Which of 9 crystals that contain silver has a bulk modulus of 21.33 GPa, within 5.00 GPa? To answer this, the bulk modulus was calculated one candidate at a time using PET-MAD-S 1.6 in UPET. From earlier calculations, the formation energy is available for every candidate, as shown in the following table.

```
candidate,structure,formation energy (eV/atom)
Na2CuAgI4,P-42m,-0.92
AgPtW3Mo3,Pmmm,0.32
AgSbS,Pnma,-0.14
InCd2AgS4,Pmn2_1,-0.71
AgMo4,Fmmm,0.21
Ba2Ag2SeC,P-6m2,-0.18
CuAgAuSn,P3m1,0.19
LiInAg2,Heusler,-0.21
Lu3ScAg4,Im-3m,-0.31
```

The choice of candidates was guided by earlier results for crystals that contain silver, which show that those with a higher formation energy mostly have a higher bulk modulus as well.

1. The search begins with AgMo4, for which the calculation gives 174.02 GPa.
2. Since the result is too high, I chose a crystal with a lower formation energy next, namely InCd2AgS4 (-0.71 eV/atom), and it gives 57.50 GPa.
3. The result is too high, which points to a lower formation energy. The next candidate is therefore Na2CuAgI4, with a formation energy of -0.92 eV/atom, and it gives 20.42 GPa.

This meets the target of 21.33 GPa within the tolerance, so the search ends with this crystal after three runs.